For HfNiSi2 (Pmm2), the pressure is sought at which the lattice parameter b equals 12.7728 Å to within 0.0100 Å. The lattice parameter b is calculated with PET-MAD-S 1.6 using UPET 0.3.1. Calculations could be carried out only at the following settings: 0, 5, 10 and 20 GPa.

The series began at 0 GPa, with a result of 12.8229 Å. The present result is too high, and because pressure usually shortens the lattice parameters, the appropriate side of the range is clear. The next run, at 10 GPa, returned 12.6878 Å. A straight line through the last two runs reaches the target at about 3.7 GPa. The nearest available setting, 5 GPa, gave 12.7713 Å. The target is thus met within the tolerance, and the search concludes.